### Which of the sheets that contain tungsten meets the work function requirement

Among 9 sheets that contain tungsten, we look for one whose work function equals 5.17 eV within 0.04 eV. VASP 6.6.1 calculates the work function at the r2SCAN level for one candidate at a time. For each candidate, the mean nearest-neighbour distance is known from earlier calculations and appears in the following table.

```
candidate    mean nearest-neighbour distance (Å)
TaWS4                                      2.426
NbW3Te4Se4                                 2.609
NbW3Se4S4                                  2.454
TiW2SnSe4S4                                2.474
TaWSe4                                     2.553
HfWTe4                                     2.786
ZrW3SeS7                                   2.433
TaWTe4                                     2.746
TiWSe2S2                                   2.448
```

The choice draws on earlier results for sheets that contain tungsten: where the mean nearest-neighbour distance is larger, the work function is mostly smaller.

The search begins with TiW2SnSe4S4. Its work function comes out at 5.74 eV.

That is too high, so the next candidate has a larger mean nearest-neighbour distance: NbW3Te4Se4, at 2.609 Å. It gives 5.18 eV.

This crystal fits the target of 5.17 eV, and the search stops here.